This search asks which biaxial strain in the (001) plane gives FeMoSi2 (P2_1) a net spin moment per atom of 0.099 μB, with a tolerance of 0.002 μB. The answer comes from a series of calculations with PBEsol in VASP. Only -1, 0, +1 and +2 % are available as settings for the runs, and any answer must be chosen from among them.

Our first calculation, at 0 %, yields 0.070 μB.

This is too low, but from a single run we cannot yet tell which way to go, so we make a second run at +2 %. It gives 0.099 μB.

This is close enough to 0.099 μB to count as a match, so no further runs are needed. In total we made two runs.